**Finding a crystal with a set density among crystals of space group Pm-3m**

The question was which of 11 crystals of space group Pm-3m has a density of 6.657 g/cm³, within 0.600 g/cm³. We calculated the density for one candidate at a time with RPBE in the unnamed code.

Each candidate's mean atomic mass was available before the search:

```
candidate,mean atomic mass (u)
Bi,208.98
Na,22.99
Sb,121.76
Ir,192.22
Tl,204.38
Ga,69.72
Pt,195.08
AlCo3C,43.16
Si,28.09
Mn,54.94
Au,196.97
```

The choice followed earlier results for crystals of space group Pm-3m, in which a higher mean atomic mass was mostly accompanied by a higher density.

The search began with Mn. Its density was 7.411 g/cm³.

This was too high, so a crystal with a lower mean atomic mass came next: AlCo3C, whose mean atomic mass is 43.16 u. It gave 6.825 g/cm³.

That matched the target of 6.657 g/cm³, and no further crystals were checked.